For Mo4Se7S (Pm), we look for the strain along [100] under uniaxial stress that brings the density to 6.886 g/cm³, within 0.010 g/cm³. Each run uses PBE+D3(BJ) in GPAW. We can only run calculations at -2.4, -1.2, 0, +1.2 and +2.4 %, so those are the settings we have to work with.

Running first at 0 %, we get 6.916 g/cm³. Right now we are too high. Here the physics helps: stretching a crystal usually lowers its density. That points us to +1.2 %, which gives 6.864 g/cm³. Here the search runs out of settings. 6.886 g/cm³ sits between what 0 % and +1.2 % give, and those two are neighbours, but each falls outside the tolerance. The best we have is +1.2 % at 6.864 g/cm³. A straight line between their results crosses 6.886 g/cm³ near +0.7 %.